Which of 10 films that contain oxygen has an ionisation energy of 5.70 eV, within 0.20 eV? To answer this, candidates are calculated one after another with HISS in the unnamed code. The calculations used crystal structures that had been relaxed beforehand with r2SCAN. The table below lists the band gap of every candidate, taken from earlier calculations.

```
candidate         crystal structure    film  band gap (eV)
BiVO4(101)                   I4_1/a   9.3 Å           4.43
V2O5(100)                      Pmmn   3.5 Å           4.80
NiAsO4(110)                  I4_1md  13.2 Å           2.01
Cu2O(311)                     Pn-3m   7.6 Å           1.03
Mg4NiO5(100)                   C2/m  17.1 Å           0.99
Sr2FeO3(010)                   Immm   7.6 Å           2.74
BaSrCa2Sb2O(100)               I4mm   9.6 Å           0.70
AuO(110)                     P2_1/c   7.8 Å           0.98
Ba3IrO6(010)                   C2/m  12.0 Å           2.45
SiO2(101)                  P4_12_12   8.2 Å           8.38
```

The next candidate was chosen using a trend from earlier results for films that contain oxygen: a larger band gap mostly goes with a higher ionisation energy.

Starting with SiO2(101), the calculated ionisation energy is 10.68 eV. Too high, so a crystal with a smaller band gap is tried: BiVO4(101), at 4.43 eV, which gives 7.43 eV. From a straight line through the last two results, the target should lie at a band gap of about 2.33 eV. Ba3IrO6(010), at 2.45 eV, is the nearest of those left and gives 5.57 eV. This is within the tolerance, and the search ended after three runs with this crystal.